We calculate the band gap of 15 crystals that contain gallium one by one with SCAN in VASP 6.6.1 until one reaches 1.8 eV within 0.2 eV. These calculations start from structures that we relax beforehand with r2SCAN. For every candidate, the mean atomic mass is known in advance. The table lists it.

| candidate | structure | mean atomic mass (u) |
|---|---|---|
| GaInSb2 | R3m | 107 |
| ScGaCu2O4 | Imm2 | 38 |
| HfGa2MoO8 | Cm | 45 |
| GaIn2Sb3 | P-3m1 | 111 |
| GaAlSb2 | Cm | 85 |
| GaInO3 | R-3c | 47 |
| AlGaCu2Se2S2 | C2 | 56 |
| Sr2TaGaO6 | I4/m | 52 |
| SrGa2 | P6/mmm | 76 |
| GaAgHg2Te4 | I-42m | 136 |
| Al2GaInSbN3 | P1 | 50 |
| AlGa2InO6 | R3 | 38 |
| LaGaO3 | R-3c | 51 |
| AlGa2In3Sb6 | Cm | 103 |
| GaSb | P4/mmm | 96 |

Among crystals that contain gallium, a higher mean atomic mass mostly goes with a smaller band gap, according to earlier results. The search uses this to pick candidates. First we calculate Al2GaInSbN3 and obtain 0.0 eV. We are below the target and move to a lower mean atomic mass: ScGaCu2O4, at 38 u, yields 1.7 eV. With this result the crystal matches 1.8 eV, and the search stops after two runs.